Selecting a crystal from the crystals of four elements by its effective hole mass

Calculations with VASP 6.6.1 at the TPSS level were carried out candidate by candidate to find which of 13 crystals of four elements has an effective hole mass of 0.43 mₑ within 0.10 mₑ. The crystal structures used in these calculations had previously been relaxed at the PBE level. From earlier calculations, the minimum direct gap is available for all candidates. These values are listed below.

```
candidate           minimum direct gap (eV)
LaFe2BiO6 (R3)                        0.524
Al2Ga3As4P (R3m)                      1.019
Sc2ZrHfO7 (Cmc2_1)                    3.265
Al3GaB2N6 (P3m1)                      3.314
AlGaInAs3 (Imm2)                      0.437
NaLiAl2O4 (Pc)                        4.505
Li2TaPO6 (R3)                         4.040
AlGaIn2P4 (R3m)                       0.962
AlGa2InAs4 (Cm)                       0.385
TiSnPb2O6 (Pmm2)                      1.997
AlInCdO4 (R3m)                        1.097
ScTaPb2S6 (C2/m)                      0.775
SrTi2SnO6 (Amm2)                      1.859
```

Earlier results for crystals of four elements show that those with a larger minimum direct gap mostly have a larger effective hole mass. This guides the choice among the candidates.

For the first candidate, SrTi2SnO6, the calculation gives 1.53 mₑ.

With the result above the target, we turned to AlGaInAs3, whose minimum direct gap of 0.437 eV is smaller, and found 0.09 mₑ.

A linear estimate from the last two results places the target near a minimum direct gap of 0.773 eV. The closest remaining candidate is ScTaPb2S6, with 0.775 eV. It gives 0.49 mₑ.

After three runs, ScTaPb2S6 yields 0.49 mₑ, which satisfies the target.